The search covers 9 crystals that contain zinc. Its aim is a minimum direct gap of 1.680 eV, within 0.040 eV. Each step is one calculation with r2SCAN+rVV10 in the unnamed plane-wave code. Each candidate has a mean nearest-neighbour distance from earlier calculations. These values are collected in the table.

```
candidate  structure  mean nearest-neighbour distance (Å)
ZnHgI4         P-4m2                                2.722
ZnPbS2          P3m1                                2.448
ZnPbSe2         P3m1                                2.563
CaZnSn2O4       P4mm                                2.130
Zn2TeSe         P3m1                                2.494
ZnPbTe2         P3m1                                2.752
MgZnGe2O6         R3                                1.891
Y2ZnNiO6         R-3                                1.950
ZnSb            Pbca                                2.648
```

Earlier results for crystals that contain zinc show a trend. Those with a larger mean nearest-neighbour distance mostly have a smaller minimum direct gap. This guides the choice of candidate.

For CaZnSn2O4, the first candidate, the minimum direct gap is 2.018 eV. The value is too high. The search moves to a larger mean nearest-neighbour distance. For ZnPbS2, with 2.448 Å, the result is 1.696 eV. This crystal is the one that was looked for.